# ZrSe2 (CdI2 type): choosing the strain along [11-20] under uniaxial stress to reach a given transverse strain

The question here is at which strain along [11-20] under uniaxial stress the transverse strain of ZrSe2 (CdI2 type) reaches 0.223 %, within 0.030 %. I answered it with PBE+D3(BJ) calculations in VASP. I could run the calculations only at the following settings: -1.6, -0.8, +0.8 and +1.6 %.

The starting point was +1.6 %, where the value came out as -0.294 %.

The last result was too low, and because a crystal that is stretched in one direction usually shrinks across it, the following run used -0.8 %. It returned 0.126 %.

A straight line through the last two runs reaches the target at about -1.35 %. The nearest available setting is -1.6 %, and it gave 0.226 %.

With this value inside the tolerance, I ended the search, having made three runs.

The runs described above are listed below in the order in which I carried them out.

\begin{tabular}{lr}
\hline
strain (\%) & transverse strain (\%) \\
\hline
1.6 & -0.294 \\
-0.8 & 0.126 \\
-1.6 & 0.226 \\
\hline
\end{tabular}